Among 12 crystals that contain magnesium, one with an effective hole mass of 1.990 mₑ is sought. The tolerance is 0.070 mₑ. Candidates are calculated one after another with r2SCAN in the unnamed plane-wave code.

Previous calculations provide the band gap of all candidates. The table below lists them.

| candidate | structure | band gap (eV) |
|---|---|---|
| Mg2SiGeAs4 | I-4 | 1.5 |
| KLuMgH6 | P3m1 | 1.9 |
| MgTaNbO6 | P-42_1m | 2.8 |
| MgZn5Te5S | P3m1 | 1.1 |
| MgZn5Te6 | Pmm2 | 1.9 |
| Mg2Cd2HgTe5 | R3m | 0.9 |
| Mg2ZnCdO4 | P3m1 | 1.5 |
| MgPbS2 | I4/mcm | 0.3 |
| MgTiO3 | C2/m | 3.3 |
| MgZnAlCuTe4 | I-4 | 1.9 |
| MgGeSb2 | Pna2_1 | 0.7 |
| MgGeS3 | R-3 | 1.2 |

The choice of candidates is guided by earlier results. For crystals that contain magnesium, those with a larger band gap mostly have a larger effective hole mass. Candidate 1 is MgGeSb2, with an effective hole mass of 0.164 mₑ. This result is too low. A crystal with a larger band gap is therefore next. This is MgTaNbO6, with a band gap of 2.8 eV. It gives 1.962 mₑ. The result matches the target of 1.990 mₑ within the tolerance. The search ends with this crystal.